Using VASP with PBEsol, we locate the pressure at which Mg3PbS4 (R3m) reaches a lattice parameter c of 41.41 Å to within 0.05 Å. The available settings are limited to 0, 1.5, 3, 4.5 and 6 GPa.

We start at 0 GPa and obtain 42.35 Å. We know that pressure usually shortens the lattice parameters. As the present value is too high, the search continues with 1.5 GPa and obtains 42.04 Å. A linear estimate from the last two runs places the target near 4.5 GPa. We run the closest available setting, 4.5 GPa, and obtain 41.59 Å. A straight line through the last two runs reaches the target at about 5.7 GPa. The nearest available setting is 6 GPa, which gives 41.42 Å. This satisfies the tolerance, and the search concludes.